On the choice of share of P replaced by Sb that gives ZnSnP2 (I-42d) a desired mean nearest-neighbour distance

The question here is at which share of P replaced by Sb the mean nearest-neighbour distance of ZnSnP2 (I-42d) reaches 2.47 Å, within 0.01 Å, and calculations with PBEsol in the unnamed code are used to answer it. It should be kept in mind that the available settings are restricted to 0, 25, 50, 75 and 100 %, and no calculation can be performed between or beyond them.

A first calculation at 0 % yields 2.40 Å. The search began at an end of the available settings, where the result proved too low. With every remaining option on the opposite side, the natural next step was 50 %, and it produced 2.47 Å. The value is within the tolerance, so the search stops at this point.